The question was which of 11 sheets that contain silicon has an electron affinity of 4.14 eV, within 0.07 eV. We calculated the electron affinity for one candidate at a time with PBE in VASP.

The mean nearest-neighbour distance of each candidate was already known from earlier calculations and is listed below.

```json
[
  {"candidate": "ZnSiCl6", "mean nearest-neighbour distance (Å)": 2.269},
  {"candidate": "SiSe2", "mean nearest-neighbour distance (Å)": 2.484},
  {"candidate": "SiGeSn2Se6S2", "mean nearest-neighbour distance (Å)": 2.513},
  {"candidate": "SiGeSn2S8", "mean nearest-neighbour distance (Å)": 2.414},
  {"candidate": "SiGeSn2Se2S6", "mean nearest-neighbour distance (Å)": 2.442},
  {"candidate": "CrSiTe3", "mean nearest-neighbour distance (Å)": 2.541},
  {"candidate": "SiGeSe2S2", "mean nearest-neighbour distance (Å)": 2.394},
  {"candidate": "SiGe5P6", "mean nearest-neighbour distance (Å)": 2.341},
  {"candidate": "Si4Sn2As3P3", "mean nearest-neighbour distance (Å)": 2.378},
  {"candidate": "SiPS3", "mean nearest-neighbour distance (Å)": 2.127},
  {"candidate": "Si2GeP3", "mean nearest-neighbour distance (Å)": 2.295}
]
```

Earlier results had shown that, for sheets that contain silicon, the mean nearest-neighbour distance and electron affinity mostly rise together, a larger mean nearest-neighbour distance going with a larger electron affinity. This informed the choice.

The first candidate was SiPS3, and its electron affinity came out as 3.95 eV. Too low. The next candidate, ZnSiCl6, had a larger mean nearest-neighbour distance of 2.269 Å and came out at 3.78 eV. This went the wrong way for ZnSiCl6, contrary to the rule of thumb. Clearly the mean nearest-neighbour distance did not account for everything, and the search continued. Since the result was too low, we chose SiGe5P6, with a larger mean nearest-neighbour distance (2.341 Å). Its result was 4.15 eV. It was within the tolerance, so this crystal was the one sought and the search stopped.